In this example, runs with LDA+U in SIESTA are made at different settings of pressure until the minimum direct gap of ZrTiO4 (I4_1md) lies within 0.01 eV of 2.84 eV. Structural relaxation preceded the calculations and was done with PBEsol. Runs can be carried out at 0, 3, 6, 9 and 12 GPa, and at no other setting.

At 6 GPa, the starting point, the result is 2.81 eV.

The target is higher than this. A second run, at 0 GPa, is needed to see in which direction to proceed, and it gives 2.76 eV.

From a linear estimate based on the last two runs, the target should be reached at roughly 9.6 GPa. The nearest available setting is 9 GPa, so the next run is made there. It gives 2.84 eV.

This meets the target of 2.84 eV within the tolerance. The search is complete.